Candidates from a set of 12 crystals that contain cadmium are calculated in turn, with HSEsol in the unnamed plane-wave code, until one has a band gap within 0.090 eV of 0.643 eV. The structures used here are those obtained by relaxation with r2SCAN. Listed below is the mean atomic mass, already available, for each candidate.

```
candidate   structure  mean atomic mass (u)
CdGeAs2         I-42d                    84
Cd2SnPbS4        Cmmm                    85
Cd2SeS          I-42d                    84
CdHg2S3        Cmc2_1                   102
Cd2AsCl           R3m                    84
Cd3SeS2         P-3m1                    80
In4CdSb4S         R3m                   109
Mg2Zn2CdS5       Imm2                    45
Cd3TeS2          P3m1                    88
CdO          P4_2/mnm                    64
Cd2BiCl           R3m                   117
MgCdO2           P3m1                    42
```

In earlier results for crystals that contain cadmium, the mean atomic mass and the band gap mostly move in opposite directions: a higher mean atomic mass comes with a smaller band gap. The search uses this.

The first candidate is MgCdO2. Its band gap comes out as 2.154 eV.

The value lies above the target. Next comes Cd3SeS2, which has a higher mean atomic mass, namely 80 u, and gives 0.559 eV.

The result matches the target of 0.643 eV within the tolerance. This crystal is the one looked for.